Calculations with r2SCAN in VASP, one candidate at a time, look for a net spin moment per atom of 0.94 μB within 0.06 μB among 15 crystals that contain cobalt. Structures were relaxed beforehand with PBEsol. Below are the densities of states near the Fermi level of all candidates, as calculated earlier.

<table>
<tr><th>candidate</th><th>structure</th><th>DOS within 0.2 eV of the Fermi level (states/eV per atom)</th></tr>
<tr><td>CoNiPt</td><td>P3m1</td><td>0.964</td></tr>
<tr><td>Co3RuSi4</td><td>R3</td><td>0.379</td></tr>
<tr><td>Co7W</td><td>P4/mmm</td><td>0.742</td></tr>
<tr><td>CoNi6Pt</td><td>Fm-3m</td><td>0.802</td></tr>
<tr><td>Fe3Co3Pd</td><td>R3</td><td>0.655</td></tr>
<tr><td>ErCoAgB2</td><td>I-4m2</td><td>1.437</td></tr>
<tr><td>Co4Ni3Cu</td><td>P-4m2</td><td>1.009</td></tr>
<tr><td>AlCoCu</td><td>Fmmm</td><td>0.563</td></tr>
<tr><td>Co3RuSi3Ge</td><td>R3</td><td>0.407</td></tr>
<tr><td>CoRh</td><td>Pm</td><td>1.073</td></tr>
<tr><td>CoCu6Pt</td><td>P4/mmm</td><td>0.371</td></tr>
<tr><td>CoNi2</td><td>CdI2 type</td><td>1.003</td></tr>
<tr><td>GdCoAgB2</td><td>I-4m2</td><td>0.555</td></tr>
<tr><td>ZnCoPb2S4</td><td>P4/mmm</td><td>0.404</td></tr>
<tr><td>MnCoNi5Pd</td><td>Pmm2</td><td>0.818</td></tr>
</table>

Among crystals that contain cobalt, those with a higher density of states near the Fermi level have mostly had a larger net spin moment per atom in earlier results, which guides the search.

First candidate: Co3RuSi4, 0.14 μB.

Since the target is undershot, the next candidate is CoNi6Pt, whose density of states near the Fermi level is higher at 0.802 states/eV per atom, and it returns 0.77 μB.

Linear estimate for density of states near the Fermi level: about 0.916 states/eV per atom. Next CoNiPt, the nearest remaining at 0.964 states/eV per atom: 0.96 μB.

This crystal is the one looked for, and the search ends here.